This search asks which of 11 films with (001) faces has an electron affinity of 2.335 eV, within 0.090 eV. We calculate the electron affinity with HSE06@PBE in GPAW, one candidate at a time. The calculations start from structures already relaxed with PBE.

The table below shows the band gap of each candidate, as found in earlier calculations.

```
candidate,crystal structure,film,band gap (eV)
MgS(001),–,"10 Å, Mg at the surface",3.96
KBr(001),rock salt,10.1 Å,5.36
HfSiO4(001),P2_1/c,10.0 Å,5.06
HfO2(001),P2_1/c,7.9 Å,6.12
SiGeN2O(001),P2_1,9.7 Å,3.96
CsAgCl2(001),Cmcm,8.7 Å,4.20
PbSe(001),rock salt,18.6 Å,1.22
Mg2ZnO3(001),Immm,4.5 Å,2.01
AgBr(001),rock salt,11.7 Å,2.23
ZrGeSO3(001),–,"11 Å, S at the surface",2.35
KNa2AuO2(001),Pnnm,5.9 Å,2.29
```

Earlier results for films with (001) faces show that those with a larger band gap mostly have a smaller electron affinity. This guides the choice among the candidates.

Mg2ZnO3(001) comes first and gives an electron affinity of 3.279 eV. To bring the value down, the next candidate is MgS(001), with a larger band gap of 3.96 eV. It gives 2.310 eV. With this result inside the tolerance, the search is complete.